Question: which of 14 crystals that contain aluminium reaches a mean nearest-neighbour distance of 2.48 Å, within 0.04 Å? I compute candidates one by one using r2SCAN in the unnamed code. Each candidate's mean atomic mass is known in advance. The table gives it.

```
candidate          mean atomic mass (u)
V12AlSn3 (Fm-3)                   62.15
ScAlBi2O6 (R3)                    58.59
Li2ScAlO4 (P-3m1)                 18.73
AlCu (Pmmn)                       45.26
Ba2AlRuO6 (Fm-3m)                 49.87
AlGaBN3 (P3m1)                    24.92
TiTaAl4 (Amm2)                    56.12
Sc3AlIn2N6 (P31m)                 39.63
LuAl3 (P6_3/mmc)                  63.98
AlGaInP3 (C222_1)                 50.74
Al2GaIn3P6 (P1)                   54.50
Al2Ga2AsP3 (Fmm2)                 45.16
ZrAl6W (P4/mmm)                   54.62
AlAgSiS4 (I-4)                    41.60
```

Among crystals that contain aluminium, a higher mean atomic mass has mostly gone with a larger mean nearest-neighbour distance in earlier results. This guides which candidate I try next.

1. My first run is for Li2ScAlO4. The mean nearest-neighbour distance is 1.83 Å.
2. Below the target, so the next candidate should have a higher mean atomic mass. Al2Ga2AsP3, at 45.16 u, gives 2.38 Å.
3. A straight line through the last two results puts the target at a mean atomic mass of about 49.97 u. Of those left, Ba2AlRuO6 comes nearest (49.87 u), and it gives 2.13 Å.
4. Ba2AlRuO6 moved the result further from the target, so the mean atomic mass alone is not a reliable guide. Since the value falls short, I move to a higher mean atomic mass and choose V12AlSn3 (62.15 u). The result is 2.46 Å.

The result is close enough to 2.48 Å. I take this crystal as the answer.